To find a crystal with a minimum direct gap of 2.224 eV, within 0.050 eV, among 16 crystals that contain sulfur, the candidates are calculated successively with LDA (VWN) in FLEUR. Relaxation of the crystal structures was carried out in advance with rev-vdW-DF2. The table below gives the mean atomic mass of every candidate, which is known in advance.

| candidate | mean atomic mass (u) |
|---|---|
| HfSeS (P3m1) | 96.51 |
| W2SeS3 (Pm) | 90.47 |
| Ca2SO (P-4m2) | 32.05 |
| BePbSeS (P3m1) | 81.81 |
| Pb4SeS3 (P4/mmm) | 125.49 |
| Sn2SeS (P2_1/m) | 87.11 |
| Pb2SeS (P4/mmm) | 131.36 |
| CdSnS2 (R3m) | 73.81 |
| GeSnS2 (P2_1/m) | 63.86 |
| Pb2SeS (Pmn2_1) | 131.36 |
| Ge2BiSbS5 (P3m1) | 70.70 |
| Pb2SeS (Amm2) | 131.36 |
| GeSb2Te3S (R3m) | 104.43 |
| MgSnS2 (P4mm) | 51.78 |
| W3MoSe6S2 (P3m1) | 98.78 |
| GeS (wurtzite) | 52.34 |

Earlier results for crystals that contain sulfur show that those with a higher mean atomic mass mostly have a smaller minimum direct gap, and this guides the choice of candidates.

The first candidate is GeSb2Te3S, for which the minimum direct gap comes out as 0.310 eV.

Being too low, this value points to a crystal with a lower mean atomic mass. MgSnS2, with 51.78 u, is calculated next and gives 1.109 eV.

Since the value falls short of the target, the next candidate should have a lower mean atomic mass. The choice falls on Ca2SO (32.05 u), which gives 2.248 eV.

This identifies the crystal sought, and the search concludes after three runs.